# Work function across films that contain molybdenum: search for a target value

We search 10 films that contain molybdenum for a work function of 4.02 eV, within 0.03 eV, running r2SCAN in VASP 6.6.1 on a single candidate at each step. The table below collects the mean nearest-neighbour distance of the candidates from earlier calculations.

```
candidate      crystal structure    film  mean nearest-neighbour distance (Å)
Ti3MoN2(100)                Imm2   6.2 Å                                2.008
Nb2MoSi6(001)               C222  13.1 Å                                2.548
WMoC(100)                 Pca2_1   6.0 Å                                2.069
W2MoSi6(001)                C222  13.2 Å                                2.499
WMo2C3(010)                   Cm   5.8 Å                                2.088
TiMoC2(11-20)               R-3m   9.1 Å                                2.100
Ta2W2Mo(010)                  Cm   6.7 Å                                2.718
NiMo2(101)                I4/mcm   3.7 Å                                2.367
TiMoC(100)                 I-4m2   8.5 Å                                2.041
W6Mo(110)                   C2/m   8.7 Å                                2.627
```

Among films that contain molybdenum, a larger mean nearest-neighbour distance mostly goes with a larger work function, according to earlier results. The search uses this to choose among the candidates.

We start with WMo2C3(010), which gives 4.43 eV. Since the value is too high, the next choice is Ti3MoN2(100), with a smaller mean nearest-neighbour distance of 2.008 Å. The calculation returns 3.65 eV. A straight line through the last two results puts the target at a mean nearest-neighbour distance of about 2.046 Å. Of the remaining candidates, TiMoC(100) comes nearest (2.041 Å) and gives 4.00 eV. This meets the target of 4.02 eV, and the search stops after three runs.